Finding the pressure at which Mg (hcp) has the wanted volume per atom

Using SCAN in VASP 6.6.1, we search for the pressure that brings the volume per atom of Mg (hcp) to 22.4 Å³, accepting any result within 0.2 Å³. The setup allows runs at 0, 2, 4 and 8 GPa only, and nothing in between.

At 4 GPa, the starting point, the result is 20.6 Å³.
Our current value was too low. Physics helps here: pressure lowers the volume per atom. That fixes the side of the next setting, 2 GPa, and the run there gave 21.5 Å³.
A straight line through the last two runs reaches the target at about 0.0 GPa. The nearest setting available is 0 GPa, and it gives 22.5 Å³.
That meets the target of 22.4 Å³ within the tolerance, which ends the search after three runs.